**Searching over the strain along [001] under uniaxial stress for a chosen minimum direct gap of PbTe (rock salt)**

At what strain along [001] under uniaxial stress does PbTe (rock salt) get a minimum direct gap of 0.615 eV, within 0.005 eV? Calculations with PBEsol in Elk 10.4.9 answer that. As for the grid, it covers -2.4, -1.2, 0, +1.2 and +2.4 % and nothing in between, since no other settings could be run.

I began at 0 % and got 0.648 eV. To see which way to go from a value that is too high, a second run at −2.4 % is needed. It gives 0.561 eV. Based on a straight line through the previous two runs, about −0.9 % should do it. Running at −1.2 %, the nearest option, gives 0.614 eV. Close enough: the result is within tolerance, and three runs were needed in total.